Which of 10 crystals of four elements has a Young's modulus of 30.5 GPa, within 5.0 GPa? We calculate the Young's modulus for one candidate at a time, with SevenNet-l3i5 in SevenNet 0.13.0. Past calculations have worked out the volume per atom for each of these crystals. The table below collects them.

| candidate | volume per atom (Å³) |
|---|---|
| Hf2GeSnO8 (P2) | 11.638 |
| Mg2ZnCd3Te6 (P31m) | 34.698 |
| TiV3Mn4B4 (Amm2) | 9.719 |
| Hf2TiRuO8 (P2) | 11.529 |
| Hf2SiGeO8 (C222) | 12.043 |
| Al4AgAu3O8 (Imm2) | 11.530 |
| Ga6Sb3As2P (P31m) | 26.002 |
| CoNi2IrSi4 (Pm) | 12.740 |
| Si4GeSnO12 (C2) | 14.162 |
| Ti2Ga2GeSn (P4mm) | 17.974 |

A rule of thumb guides the next pick. In earlier results for crystals of four elements, those with a larger volume per atom mostly have a lower Young's modulus.

First up is Al4AgAu3O8, with a Young's modulus of 168.2 GPa. Too high. Ga6Sb3As2P has a larger volume per atom, namely 26.002 Å³, so it comes next. It gives 61.4 GPa. The result is above the target. We turn to a crystal with a larger volume per atom: Mg2ZnCd3Te6, at 34.698 Å³. Its result is 32.8 GPa. This is the crystal the search was looking for.